Among 13 cadmium-doped crystals, the aim is to find one whose substitution energy equals 1.410 eV to within 0.200 eV. Candidates are calculated one after another with SevenNet-0+D3(BJ) in SevenNet.

The table below lists the change in volume per atom of every candidate, taken from earlier calculations.

| candidate | crystal structure | defect | change in volume (%) |
|---|---|---|---|
| LaSc2AlO6 | R3 | Cd-doped, cell of 40 atoms | 2.6 |
| AlBiO3 | R3c | Cd-doped, cell of 40 atoms | 3.6 |
| Sc2TaNbO8 | P2 | Cd-doped, cell of 24 atoms | 3.3 |
| Sc3In2N5 | R-3m | Cd-doped, cell of 30 atoms | 0.9 |
| GaAgSe2 | I-42d | Cd-doped, cell of 40 atoms | 1.0 |
| Sc4AlN5 | R-3m | Cd-doped, cell of 40 atoms | 2.5 |
| ScInCu2O4 | P-3m1 | Cd-doped, −1% biaxial strain in the (0001) plane, cell of 32 atoms | 0.2 |
| Bi2BrClO2 | Imma | Cd-doped, cell of 24 atoms | 0.3 |
| Sc2GaN3 | P-3m1 | Cd-doped, cell of 24 atoms | 3.4 |
| BiSBr | Pnma | Cd-doped, cell of 24 atoms | −1.0 |
| Al2GaInO6 | R3 | Cd-doped, cell of 40 atoms | 0.5 |
| Al4GaSb5 | Imm2 | Cd-doped, cell of 30 atoms | 0.8 |
| GaS | P6_3/mmc | Cd-doped, −2.25% biaxial strain in the (0001) plane, cell of 32 atoms | 0.1 |

For cadmium-doped crystals, earlier results indicate that the change in volume per atom and the substitution energy mostly rise together: a larger change in volume per atom tends to accompany a higher substitution energy. The choice of candidates follows this.

For Cd-doped LaSc2AlO6, the first candidate, the calculation gives 5.311 eV. This result is too high, so the next candidate has a smaller change in volume per atom: Cd-doped Bi2BrClO2, with 0.3 %. It gives 1.427 eV. This crystal fulfils the condition, which concludes the search.